## Tuning the volume per atom of GaAl3As4 (R3m) by biaxial strain in the (0001) plane

Task: find the biaxial strain in the (0001) plane at which the volume per atom of GaAl3As4 (R3m) reaches 22.25 Å³, within 0.05 Å³. Calculations with WC in SIESTA answer this. At -3, -2, -1 and 0 % a run is possible, and at no other setting.

Starting at 0 % yields 23.27 Å³. Current value: too high. It is known that stretching a crystal usually gives it more volume. Accordingly, −2 % comes next and gives 22.58 Å³. The last two results, joined by a straight line, point to about −3.0 %. At −3 %, the closest setting, the value is 22.25 Å³. That is within the tolerance of the target, so the search ends.